The task is to find the biaxial strain in the (001) plane that brings the volume per atom of CoPtB2 (I-4m2) to 9.70 Å³, within 0.01 Å³. Calculations with RPBE in SIESTA 5.4.2 answer it. At present the workflow accepts just the settings 0, +0.5, +1 and +1.5 %.

Our first run uses 0 % and returns 9.58 Å³. The current value is too low, and stretching a crystal usually gives it more volume. The next run therefore uses +0.5 % and returns 9.61 Å³. Still short of the target, we push further to +1 %, which gives 9.66 Å³. The last two runs define a straight line that meets the target at roughly +1.40 %. We take +1.5 %, the nearest available setting, and obtain 9.70 Å³. The result matches 9.70 Å³ within the tolerance, and the search stops after four runs.